Among 13 phosphorus-doped crystals that contain nitrogen, we look for a substitution energy of -1.536 eV, within 0.100 eV, by computing one candidate at a time with MACE-MPA-0 in MACE 0.3.16.

The table below gives the distance to the site's neighbours of every candidate from earlier calculations.

```
candidate  crystal structure                                                              defect  mean distance to neighbours (Å)
HfTiCN                  P4mm                                           P-doped, cell of 32 atoms                           2.3532
Zr2N                P4_2/mnm                                           P-doped, cell of 24 atoms                           2.4603
Ti4C3N                  R-3m                                           P-doped, cell of 32 atoms                           2.3194
In4CN3                 Pm-3m                                           P-doped, cell of 32 atoms                           2.5164
Hf5C2N3                 R-3m                                           P-doped, cell of 30 atoms                           2.4622
Ti2CN               I4_1/amd                                           P-doped, cell of 32 atoms                           2.2943
ZrHfCN                   R3m                                           P-doped, cell of 28 atoms                           2.4665
HfTaNb4N6               Amm2                                           P-doped, cell of 24 atoms                           2.3714
HfN                rock salt                                           P-doped, cell of 32 atoms                           2.4077
BC2N                  P222_1  P-doped, −0.8% biaxial strain in the (010) plane, cell of 32 atoms                           1.7625
Zr2HfCN2               P-3m1                                           P-doped, cell of 24 atoms                           2.4485
Ti5C2N3                 C2/m                                           P-doped, cell of 30 atoms                           2.3014
Ta2N               CdI2 type                                           P-doped, cell of 27 atoms                           2.3407
```

The choice of candidates follows a trend seen in earlier results for phosphorus-doped crystals that contain nitrogen. In these, a larger distance to the site's neighbours usually comes with a lower substitution energy. The search begins with P-doped HfTiCN, which yields 2.839 eV. The value exceeds the target. We therefore choose P-doped ZrHfCN, whose distance to the site's neighbours is larger at 2.4665 Å, and obtain 0.948 eV. To bring the value down, we move to P-doped In4CN3, which has a larger distance to the site's neighbours (2.5164 Å). Its result is -1.471 eV. This makes it the crystal sought, and the search stops here.